### Maximum atomic spin moment of FeCuC2O6 (R-3) as a function of biaxial strain in the (0001) plane

The biaxial strain in the (0001) plane is sought at which the maximum atomic spin moment of FeCuC2O6 (R-3) comes to 1.412 μB, within 0.002 μB. The maximum atomic spin moment is calculated with r2SCAN in the unnamed code. All structures were first relaxed with PBE. The admissible settings are -2.25, -1.5, -0.75 and 0 %, and no others.

First result, at 0 %, is 3.819 μB. Since the first run already sat at an end of the range and came out too high, every remaining candidate lies on one side of it. Next: -1.5 %. Result: 1.413 μB. The target is 1.412 μB, and this result is within the tolerance. Total: two runs.